The task is to find the biaxial strain in the (001) plane at which AlGa3In2N6 (Pm) has a density of 6.01 g/cm³, within 0.01 g/cm³. The runs use PBE in Quantum ESPRESSO. The set of possible settings is fixed. It consists of -1.5, -0.75, 0, +0.75 and +1.5 %.

First run: 0 %, giving 5.87 g/cm³. Because stretching a crystal usually lowers its density and the current value is too low, the next setting to try is -0.75 %. This yields 5.94 g/cm³.

By a linear estimate the target lies near -1.50 %. The nearest setting available is -1.5 %. Result: 6.01 g/cm³. The target was 6.01 g/cm³. This result is within the tolerance, so the search ends.